At which biaxial strain in the (100) plane does the density of MgZnHg3Te5 (Imm2) come to 6.76 g/cm³? The tolerance is 0.01 g/cm³. To answer this, I ran PBEsol calculations in VASP. Results can be computed for -1.5, -0.75, 0, +0.75 and +1.5 %, but not for any other setting.

I started at 0 %. This gives 6.70 g/cm³. So far the result is too low. Since stretching a crystal usually lowers its density, the next setting should be −0.75 %. The run with −0.75 % gives 6.76 g/cm³. The target of 6.76 g/cm³ is met within the tolerance. The search took two runs.